Tuning the band gap of RbPb2PBr2 (P-6m2) through the biaxial strain in the (0001) plane

Aim: find the biaxial strain in the (0001) plane at which RbPb2PBr2 (P-6m2) has a band gap of 0.332 eV, within 0.010 eV, using RPBE in SIESTA 5.4.2. Calculations can be done at -2, -1, 0, +1 and +2 % and at no other settings.

The first run, at 0 %, gives 0.392 eV. The result is too high. To find the direction, a second run is made at +1 %, which gives 0.326 eV. The result is within tolerance, which ends the search after two runs. Exactly 0.332 eV would lie at about +0.91 %, interpolated between runs.